**Search of crystals of space group R-3m for a target Fermi velocity**

Which of 13 crystals of space group R-3m has a Fermi velocity of 5.6 ×10⁵ m/s within 0.3 ×10⁵ m/s? Candidates are calculated one at a time with vdW-DF-C09 in SIESTA 5.4.2.

Known mean atomic mass for all candidates:

```
candidate  mean atomic mass (u)
InSb                      118.3
GaHgSe2                   107.1
NiPt                      126.9
PtIr                      193.7
CoPtO2                     71.5
GaInSe2                    85.6
LiVO2                      22.5
PtRh                      149.0
ScCl                       40.2
MoS2                       53.4
CaSi2                      32.1
VAgP2                      55.2
MoCl                       65.7
```

Earlier results for crystals of space group R-3m show that a higher mean atomic mass mostly goes with a higher Fermi velocity. This guides the choice among crystals of space group R-3m. First run: CaSi2, giving 4.2 ×10⁵ m/s. The last value is too low. Moving to a higher mean atomic mass, the next candidate is VAgP2, with 55.2 u. It gives 3.2 ×10⁵ m/s. Contrary to expectation, the result for VAgP2 moved away from the target. This shows that the mean atomic mass does not account for everything. The search continues from here. Since the value falls short of the target, GaInSe2 is chosen next for its higher mean atomic mass of 85.6 u. Result: 5.7 ×10⁵ m/s. With 5.7 ×10⁵ m/s, GaInSe2 meets the target of 5.6 ×10⁵ m/s.